# Tuning the volume per atom of YZr2Hf (Pmm2) by share of Zr replaced by Ti

At which share of Zr replaced by Ti does the volume per atom of YZr2Hf (Pmm2) come to 23.947 Å³, within 0.100 Å³? We answer this with calculations using AM05 in SIESTA. Only the settings 0, 25, 50, 75 and 100 % were available for the calculations.

The search begins at 25 %, with a result of 23.260 Å³. This is too low, but a single point does not show the direction, so we make a second run at 75 %. The result is 21.970 Å³. That moved away from the target, so the next run is on the other side, at 0 %, with 23.958 Å³. With this result inside the tolerance, we can stop the search.